Control of mean nearest-neighbour distance in ScBO3 (R-3c) by pressure

Calculations with PBE in VASP are used to find the pressure that brings the mean nearest-neighbour distance of ScBO3 (R-3c) to 1.5289 Å within 0.0005 Å. Only the following settings can be evaluated: 0, 1.5, 3 and 6 GPa.

An initial run is made at 3 GPa and gives 1.5343 Å. At this stage the result is too high. It is known that pressure usually brings the atoms closer together. The search therefore moves to 6 GPa, where the value is 1.5291 Å. This meets the tolerance, and the search is complete after two runs.